Question: at which pressure does the volume per atom of ZrTiPd2Sn2 (P-4m2) come to 20.24 Å³, within 0.05 Å³? I answer it with PBE calculations in CP2K. The available settings are 0, 2, 4 and 6 GPa, and nothing in between.

First run, at 2 GPa: 20.88 Å³.

Current result: too high. Because pressure lowers the volume per atom, the next setting is 6 GPa. It gives 20.26 Å³.

This is close enough to 20.24 Å³. The search ends after two runs.